This section asks which biaxial strain in the (001) plane gives NiAs2 (Pnnm) a density of 7.02 g/cm³, within 0.01 g/cm³, and answers it with PBEsol calculations in CP2K. Calculations can be done at 0, +0.75, +1.5 and +2.25 % and at no other setting.

At 0 %, the first run gives 7.13 g/cm³. It is known that stretching a crystal usually lowers its density. With the current value too high, the search continues at +1.5 %, which yields 7.02 g/cm³. This is within the tolerance, and the search ends.